For ZrTaNb4N6 (C2/m), the density depends on the pressure. Runs with PBEsol in VASP are used to find where it equals 9.476 g/cm³, within 0.010 g/cm³. Only the settings 0, 2.5, 5 and 7.5 GPa can be computed.

At 0 GPa, the calculation yields 9.396 g/cm³. The current value is too low. Since pressure raises the density, the setting should move accordingly. The next run uses 2.5 GPa. Its value is 9.470 g/cm³. With this result the target is met within the tolerance. In total the search took two runs.